We seek the number of layers for which the electron affinity of GeSe (Pnma) equals 3.855 eV within 0.020 eV. The calculations are done with rVV10 using Quantum ESPRESSO. Runs were possible only at the settings 1, 2, 3 and 4 layers.

A first calculation at 3 layers returns 3.817 eV. The result is below the target. With only one point, the direction is unknown. A run at 4 layers gives 3.860 eV. The result falls within the tolerance. In total, the search took two runs.